**Searching among crystals of space group Cm that contain phosphorus for a chosen bulk modulus**

The search covers 13 crystals of space group Cm that contain phosphorus, with the goal of a bulk modulus of 76 GPa within 1 GPa. One candidate at a time is calculated with PET-MAD-S 1.6+D3(BJ), run in UPET.

The table below gives the formation energy of each candidate, taken from earlier calculations.

| candidate | formation energy (eV/atom) |
|---|---|
| Al6SbAsP4 | -0.58 |
| In6SbAsP4 | -0.32 |
| Al3In3As2P4 | -0.49 |
| Al6Sb3AsP2 | -0.37 |
| Al5InAs2P4 | -0.60 |
| Al6Sb3As2P | -0.37 |
| In3AsP2 | -0.35 |
| GaIn5Sb4P2 | -0.22 |
| Al6Ga2P7N | -0.66 |
| In4SbAs2P | -0.30 |
| Ga4SbAs2P | -0.37 |
| Al4SbAs2P | -0.49 |
| Cd2SbPS6 | -0.48 |

Earlier results for crystals of space group Cm that contain phosphorus show that those with a higher formation energy mostly have a lower bulk modulus. This trend guides the choice of the next candidate.

1. Starting with Al3In3As2P4, we obtain 70 GPa.
2. Since the last result is too low, Al5InAs2P4 is chosen next for its lower formation energy of -0.60 eV/atom. The calculation gives 76 GPa.

This crystal meets the requirement, and the search is complete after two runs.